### Finding the biaxial strain in the (0001) plane that gives AlInAsP (R3m) a set minimum direct gap

The biaxial strain in the (0001) plane is sought at which the minimum direct gap of AlInAsP (R3m) comes to 2.25 eV (tolerance 0.03 eV). Method: GLLB-SC in GPAW. Structures: relaxed with r2SCAN before these calculations. Only the settings 0, +1, +2 and +3 % are available for runs.

At +2 %: 1.96 eV. Too low, so a probe at +3 % follows and gives 1.73 eV.

The last two runs, joined by a straight line, point to about +0.7 %. At +1 %, the closest available, the result is 2.15 eV. The trend is right but too small, so 0 % follows and gives 2.24 eV. This matches 2.25 eV within the tolerance. The search ends after four runs.

In order, the runs were as follows.

| strain (%) | minimum direct gap (eV) |
|---|---|
| 2 | 1.96 |
| 3 | 1.73 |
| 1 | 2.15 |
| 0 | 2.24 |